## Screening crystals of two elements by density: a guide for beginners

Our question is which of 9 crystals of two elements has a density of 2.70 g/cm³, allowing a tolerance of 0.40 g/cm³. We calculate the density with r2SCAN in VASP 6.6.1, one candidate after another.

We already know the mean atomic mass for all candidates, and it is listed below.

```
candidate	structure	mean atomic mass (u)
Hg2Ge	antifluorite	157.94
AlAu2	P6_3/mmc	140.31
InCu3	Cu3Au type	76.36
LiCl	rock salt	21.20
RhGe	Pnma	87.77
TiN	zinc blende	30.94
SrH2	fluorite	29.88
CoPt	CsCl type	127.01
BiP	wurtzite	119.98
```

A helpful pattern comes from earlier results for crystals of two elements: when the mean atomic mass is higher, the density is mostly higher too. We use this to decide where to look.

1. We begin with LiCl, whose density comes out as 2.13 g/cm³.
2. That falls short of the target, so we move to a higher mean atomic mass and calculate SrH2 (29.88 u). The result is 2.96 g/cm³.

This crystal therefore meets the target of 2.70 g/cm³ within the tolerance, and the search stops after two runs.